At which share of Ga replaced by Al does the volume per atom of InGaZnO4 (R3m) reach 12.183 Å³, within 0.030 Å³? Calculations with PBE in VASP should answer this. The choice is limited to 0, 33.3, 66.7 and 100 %. Settings in between can't be run.

The first run, at 33.3 %, gives 11.988 Å³. That is too low. One run alone does not tell which way to go, so the next is at 0 %. It gives 12.180 Å³. This meets the target, and we stop.